Among 12 crystals that contain zinc, one with a density of 8.06 g/cm³, within 0.20 g/cm³, is wanted. Calculations with PBE in VASP 6.6.1 treat one candidate at a time.

The mean atomic mass of every candidate is already known. The table lists it.

```
candidate           mean atomic mass (u)
Mg4Zn4Te7Se (Pm)                      83
Zn2CdSnO4 (Amm2)                      53
ZnTeO4 (Pnma)                         43
MgZn7S8 (P3m1)                        46
ZnBi (Pbca)                          137
Mg3ZnSe2S2 (Cm)                       45
BaZn3Pb2O6 (C2)                       70
ZnSiPb (P6_3/mmc)                    100
ZnBi2O6 (P4_2/mnm)                    64
ZnAl4CdO8 (F-43m)                     30
Zn5Pb2Te6S (R3m)                     110
Zn4TeS3 (Amm2)                        61
```

Earlier work on crystals that contain zinc shows a common tendency. Those with the higher mean atomic mass mostly also have the higher density. The next candidate is chosen with this in mind. The first candidate is ZnTeO4. Its density comes out as 5.05 g/cm³. Since the value is too low, the next candidate should have a higher mean atomic mass. For ZnSiPb (100 u), the result is 7.49 g/cm³. Through the two latest results we draw a straight line, which meets the target near a mean atomic mass of 113 u. We take Zn5Pb2Te6S, with 110 u, and obtain 5.68 g/cm³. For Zn5Pb2Te6S, the value moved the wrong way. So the mean atomic mass does not decide the matter alone. The search proceeds. Since the value is too low, the next candidate should have a higher mean atomic mass. For ZnBi (137 u), the result is 8.12 g/cm³. The tolerance is satisfied. The search ends with this crystal.